Searching crystals of space group I4_1md for a crystal with a given bulk modulus

We calculate the bulk modulus of 8 crystals of space group I4_1md one by one with r2SCAN in VASP 6.6.1 until one reaches 332.87 GPa within 10.00 GPa. For each candidate, the formation energy is already known from earlier calculations:

| candidate | formation energy (eV/atom) |
|---|---|
| NbN | -1.35 |
| IrRuO4 | -1.09 |
| Ga2TeS2 | -0.70 |
| NbS | -1.09 |
| NbAs | -0.80 |
| TaAs | -0.63 |
| Ga2TeSe2 | -0.62 |
| TaP | -1.01 |

The choice follows a trend from earlier results for crystals of space group I4_1md: where the formation energy is higher, the bulk modulus is mostly lower. For NbS, the first candidate, we get 189.58 GPa. The result is too low, so we move to a crystal with a lower formation energy: NbN, with -1.35 eV/atom. It gives 331.97 GPa. With this result the crystal matches 332.87 GPa, and the search stops after two runs.